## Selecting from films with (100) faces by target electron affinity

Among 17 films with (100) faces, the task is to find a crystal whose electron affinity is 2.6 eV to within 0.1 eV. The electron affinity is calculated with revPBE, in GPAW, candidate by candidate. The geometries used were relaxed with PBE in advance. Earlier calculations supply the band gap for the candidates, tabulated here.

```
candidate	crystal structure	film	band gap (eV)
Mg3ZnO4(100)	I4/mmm	10.7 Å	2.35
GaPSe4(100)	I-4	12.0 Å	1.32
Al2O3(100)	C2/m	17.4 Å	4.33
Al4GaAs2P3(100)	Imm2	5.9 Å	0.44
SiGeO4(100)	P-42_1m	8.7 Å	2.84
MgSiN2(100)	Pna2_1	13.3 Å	2.26
Ga4AsP2N(100)	–	8 Å, N at the surface	1.41
Hg5Te3Se2(100)	C2	15.4 Å	0.50
Al2GaAs3(100)	–	8 Å, As at the surface	1.19
Pb5Te2Se3(100)	C2/m	6.5 Å	0.37
AlGa4P5(100)	Imm2	3.9 Å	2.09
ZnGeN2(100)	Pna2_1	8.3 Å	1.12
AlGa2P2N(100)	Imm2	5.5 Å	0.35
HfO2(100)	Pca2_1	10.5 Å	4.24
Ga4SbAsP2(100)	–	8 Å, Sb at the surface	1.47
Ga3As2P(100)	Imm2	4.0 Å	1.81
GeO2(100)	Pbcn	6.6 Å	1.94
```

Earlier results for films with (100) faces show that those with a larger band gap mostly have a smaller electron affinity, which guides the choice.

Candidate one is GaPSe4(100): 4.1 eV.

That is too high. The next candidate has a larger band gap: SiGeO4(100) (2.84 eV), which gives 5.4 eV.

The rule of thumb fails for SiGeO4(100), whose result lies further from the target. The band gap is not the only factor. The search goes on. As the value is above the target, Al2O3(100) is chosen next for its larger band gap of 4.33 eV. It yields 2.4 eV.

By a linear estimate, the target corresponds to a band gap of about 4.23 eV. Of the remaining candidates, HfO2(100) is closest at 4.24 eV. Its result is 2.6 eV.

At 2.6 eV, HfO2(100) reaches the target of 2.6 eV after four runs.